The formation energy of crystals that contain lutetium and a search for a target value

The question here is which of 11 crystals that contain lutetium has a formation energy of -3.449 eV/atom, within 0.070 eV/atom. The formation energy is calculated one candidate at a time with MACE-MPA-0 in MACE.

The volume per atom of each candidate is already known from earlier calculations and is listed in the table below.

| candidate | volume per atom (Å³) |
|---|---|
| LaLuY2O6 (P3m1) | 14.2 |
| LuNbO4 (P-4m2) | 11.3 |
| Lu2TaAsO8 (Cm) | 12.1 |
| Lu6ZnInC2 (P4/mmm) | 21.6 |
| LuAlO3 (R3m) | 11.4 |
| La3LuAl4O12 (Im-3m) | 10.8 |
| LuGaAg2O4 (P-1) | 14.1 |
| K2LaLuS4 (C2/m) | 27.2 |
| LuScO3 (P-3m1) | 11.9 |
| Lu3TaO7 (C222_1) | 12.9 |
| LuInO3 (I4/mcm) | 13.3 |

For crystals that contain lutetium, previous calculations suggest that a larger volume per atom usually goes together with a higher formation energy. The search made use of this trend.

Starting with LuInO3, the formation energy comes out as -2.345 eV/atom. Since the result is above the target, a crystal with a smaller volume per atom is chosen next. This is La3LuAl4O12, whose volume per atom is 10.8 Å³, and it gives -3.411 eV/atom. The result is within the tolerance, which means this crystal is the answer, found after two runs.